**Share of V replaced by Sb needed for the target density of VRh3 (Cu3Au type)**

Using r2SCAN in VASP, we search for the share of V replaced by Sb at which the density of VRh3 (Cu3Au type) equals 11.27 g/cm³ within 0.04 g/cm³. Runs are possible only at 0, 25, 50, 75 and 100 %.

The first result, at 100 %, is 11.79 g/cm³. Since the first run, at an extreme setting, came out too high, settings on only one side are left. Next: 75 %, giving 11.62 g/cm³. By a straight line through the last two points, the target lies near 24 %. At 25 %, the closest available, the result is 11.27 g/cm³. This is within tolerance of the target, so the search ends.